Question: which of 13 crystals that contain aluminium has a volume per atom of 25.7 Å³, within 0.9 Å³? The volume per atom is calculated for one candidate at a time with PBE in VASP.

Listed below is the mean atomic mass of each candidate, known in advance.

| candidate | structure | mean atomic mass (u) |
|---|---|---|
| TaAl | zinc blende | 104.0 |
| Al4Ir | P6_3/mmc | 60.0 |
| AlH3 | I4_1/amd | 7.5 |
| Al3InAs4 | Pmm2 | 61.9 |
| Ba3Al | I4/mmm | 109.7 |
| Al2Cl3 | R-3c | 32.1 |
| Zr3AlN4 | P-43m | 44.6 |
| Al4Cl | Cmmm | 28.7 |
| Al2Cd3P4 | R-3m | 57.2 |
| AlN | Cc | 20.5 |
| AlNi3 | P6_3/mmc | 50.8 |
| Li2AlO2 | I4/mmm | 14.6 |
| NaAl5O2 | P-3m1 | 23.7 |

For crystals that contain aluminium, earlier results link a higher mean atomic mass to a larger volume per atom in most cases. The choice of candidates follows that trend.

The first candidate is AlNi3, and its volume per atom comes out as 11.3 Å³. Next, TaAl, picked for its higher mean atomic mass of 104.0 u because the last value was too low. It returns 27.1 Å³. The value is above target. A lower mean atomic mass should help, so Al4Ir (mean atomic mass 60.0 u) was run next and gives 26.7 Å³. Next, Al2Cd3P4, picked for its lower mean atomic mass of 57.2 u because the last value was too high. It returns 25.9 Å³. This is the crystal the search was looking for, so it ends here.